Goal: find, among 11 films that contain palladium, one with a density of states near the Fermi level of 0.31 states/eV per atom (±0.03 states/eV per atom). Each candidate is calculated in turn with r2SCAN in the unnamed code. Earlier calculations give the mean nearest-neighbour distance of each candidate:

\begin{tabular}{lrrr}
\hline
candidate & crystal structure & film & mean nearest-neighbour distance (Å) \\
\hline
Ni2Pd3PtSi3(010) & Amm2 & 15.8 Å & 2.342 \\
CuPd(10-10) & – & 9 Å, Cu at the surface & 2.532 \\
Cu4Pd(010) & I4/m & 3.7 Å & 2.478 \\
Ba2PdO3(100) & Immm & 9.7 Å & 2.196 \\
AlGaPd16(001) & – & 8 Å, Ga at the surface & 2.659 \\
Ta5Nb3Pd(100) & – & 10 Å, Nb at the surface & 2.708 \\
AlPd(110) & P2\_13 & 13.7 Å & 2.533 \\
NiPdGe(001) & P4/nmm & 18.6 Å & 2.413 \\
InNiPdSb(100) & Pmn2\_1 & 7.3 Å & 2.547 \\
PdAsSe(110) & P2\_13 & 8.6 Å & 2.413 \\
LaPd2Sb2(100) & P4/nmm & 4.6 Å & 2.736 \\
\hline
\end{tabular}

Earlier results for films that contain palladium show that a larger mean nearest-neighbour distance mostly goes with a higher density of states near the Fermi level, which guides the choice here.

LaPd2Sb2(100) goes first and gives a density of states near the Fermi level of 0.52 states/eV per atom.

Above the target. A smaller mean nearest-neighbour distance is tried with Ta5Nb3Pd(100) (2.708 Å), which gives 1.04 states/eV per atom.

Ta5Nb3Pd(100) breaks the rule of thumb and moves away from the target. The mean nearest-neighbour distance isn't everything. Since the value is too high, the next candidate is Ni2Pd3PtSi3(010), whose mean nearest-neighbour distance is smaller (2.342 Å). Result: 0.26 states/eV per atom.

Too low. A larger mean nearest-neighbour distance should help, so the next candidate is NiPdGe(001), with a mean nearest-neighbour distance of 2.413 Å. It gives 0.17 states/eV per atom.

That went against the rule of thumb: NiPdGe(001) is further from the target, so more than the mean nearest-neighbour distance matters. As the value fell short of the target, Cu4Pd(010), whose mean nearest-neighbour distance is larger at 2.478 Å, was calculated next and gave 0.33 states/eV per atom.

This crystal fits, so the search stops.